## Tuning the minimum direct gap of ZnH2SO5 (P-1) by biaxial strain in the (100) plane

This section determines the biaxial strain in the (100) plane at which the minimum direct gap of ZnH2SO5 (P-1) reaches 4.83 eV, within 0.01 eV, using PBEsol+D3(BJ) calculations in SIESTA 5.4.2. Runs can be carried out at -3.6, -2.4, -1.2 and 0 %, and at no other setting.

A first calculation at 0 % yields 4.66 eV. The value from the first run, made at the end of the available range, is too low. The search accordingly moves to the settings that remain on one side, beginning with −1.2 %, which gives 4.75 eV. A straight line through the last two runs reaches the target at about −2.3 %. The nearest available setting is −2.4 %, which gives 4.83 eV. The run at −2.4 % gives 4.83 eV, which meets the target of 4.83 eV. The search required three runs.